Screening single layers for a target effective electron mass

Among 9 single layers, we look for one whose effective electron mass lies within 0.030 mₑ of 0.410 mₑ. The calculations use GPAW 26.7.0 at the PBE level, one candidate at a time. All structures were first relaxed with PBEsol and then used unchanged in the calculations.

For reference, the table below lists the band gap of every candidate, taken from earlier calculations.

```
candidate,band gap (eV)
Pb2SeSO6,3.55
HgSbSe2S,0.80
As2Te2S,0.75
Hf2SnO6,3.42
As2S3,1.97
Al2GaIn3Se6,2.02
Sc2Bi2Te5Se,1.12
Hf2SnS6,1.02
Mo2Se3S,1.58
```

In earlier results for single layers, crystals whose band gap is larger mostly have an effective electron mass that is larger as well. This trend steers the search. First, As2Te2S is calculated, giving 0.090 mₑ. The last result is short of the target, so the search moves to As2S3, which has a larger band gap (1.97 eV). It returns 0.903 mₑ. A straight line through the last two results puts the target at a band gap of about 1.23 eV. Of the remaining candidates, Sc2Bi2Te5Se comes closest (1.12 eV), and it gives 0.180 mₑ. Linear estimate for the band gap at the target: about 1.39 eV. Nearest remaining candidate: Mo2Se3S, at 1.58 eV, giving 0.602 mₑ. After four runs, the workflow stops without finding a suitable crystal. The rule that guided the search, taken together with the values obtained, places the required band gap between 1.12 eV and 1.58 eV. No untried candidate lies within that interval. The nearest value came from Mo2Se3S, with 0.602 mₑ.